Using PBE in Quantum ESPRESSO, the Fermi velocity of 14 crystals that contain bromine is calculated one at a time until one comes to 5.37 ×10⁵ m/s, within 0.20 ×10⁵ m/s.

The table below gives the known mean atomic mass of each candidate.

| candidate | mean atomic mass (u) |
|---|---|
| Cu2BrN (P-4m2) | 55 |
| NiHgAsBr (P3m1) | 104 |
| ScBr2 (fluorite) | 68 |
| Cd2BiBr (P-6m2) | 128 |
| CoHgAsBr (P3m1) | 104 |
| NiAgAsBr (R3m) | 80 |
| Ti2PBr (P-6m2) | 52 |
| MgCuPBr (Pmm2) | 50 |
| Hg2BiBr (P3m1) | 173 |
| Cd2AsBr (R-3m) | 95 |
| Hg2AsBr (P3m1) | 139 |
| Mn2BrN (R-3m) | 51 |
| CoNiPBr (P3m1) | 57 |
| MgCuPBr (P4/mmm) | 50 |

Among crystals that contain bromine, a higher mean atomic mass has mostly gone with a higher Fermi velocity in earlier results. That helped decide which candidate to try. The first candidate was Ti2PBr, with a Fermi velocity of 2.22 ×10⁵ m/s. Too low, so the search moved to a higher mean atomic mass. The next candidate, Cd2BiBr with 128 u, gave 5.50 ×10⁵ m/s. Since that is close enough to 5.37 ×10⁵ m/s, this crystal is the one the search was meant to find, and the search ends after two runs.